The maximum atomic spin moment is to be calculated with PBE+U in VASP, one crystal at a time, until one of 12 crystals that contain tellurium is found with a value of 6.8 μB, within 0.2 μB. The volume per atom of each candidate is known from earlier calculations and is listed in the table below.

```
candidate           volume per atom (Å³)
Sr2CrTeO6 (P-1)                    13.36
Fe2Te3O8 (C2/c)                    15.79
Cr2Te2O7 (Imma)                    12.82
CsLi3Gd2Te5 (Cmcm)                 32.39
Mn2TeSe2O8 (C2/c)                  16.86
Co2Te3O9 (P6_3/m)                  15.68
Na2VTeO6 (R3)                      12.91
MnTe2O6 (P2_1/c)                   15.45
LaCrTeO6 (P-31c)                   13.81
BaGdAgTe3 (Cmcm)                   33.34
FeCoTe3O8 (C2)                     15.48
Mn2Te3O8 (C2/c)                    16.56
```

Among crystals that contain tellurium, a larger volume per atom has mostly gone together with a larger maximum atomic spin moment in earlier results. The search uses this as a guide.

Candidate 1 is FeCoTe3O8, giving 3.7 μB. Since the value is too low, the next crystal should have a larger volume per atom. The choice is CsLi3Gd2Te5, at 32.39 Å³, and it yields 6.9 μB. With this the search is complete. This crystal meets the target of 6.8 μB within the tolerance.